Matching a wanted maximum zone-centre phonon frequency without LO shift among crystals of space group Immm

Among 11 crystals of space group Immm, we search for one with a maximum zone-centre phonon frequency without LO shift of 811.9 cm⁻¹, within 20.0 cm⁻¹, calculating each candidate in turn with PET-OMat-S in UPET. Earlier work has calculated the mean nearest-neighbour distance for all candidates. The table lists them.

```
candidate   mean nearest-neighbour distance (Å)
Mg2ZnTeSe2                               2.7434
Co2IrSi6                                 2.3499
TaFe2B4                                  1.9421
Sr3Ni2O5                                 2.1444
AlIn5P6                                  2.6593
TaNb2C3                                  2.2349
Cr3CN2                                   2.0350
Ga8Pb3                                   2.7494
Nb3CN2                                   2.1868
Co2Ni3                                   2.4572
AlIn5As6                                 2.8847
```

Earlier results for crystals of space group Immm show that those with a larger mean nearest-neighbour distance mostly have a lower maximum zone-centre phonon frequency without LO shift. This trend guides the choice of candidates. The first candidate is Sr3Ni2O5, and its maximum zone-centre phonon frequency without LO shift comes out at 546.4 cm⁻¹. To raise the value, we try TaFe2B4, with a mean nearest-neighbour distance of 1.9421 Å, which is smaller. It returns 810.2 cm⁻¹. This is the crystal the search is after, found after two runs.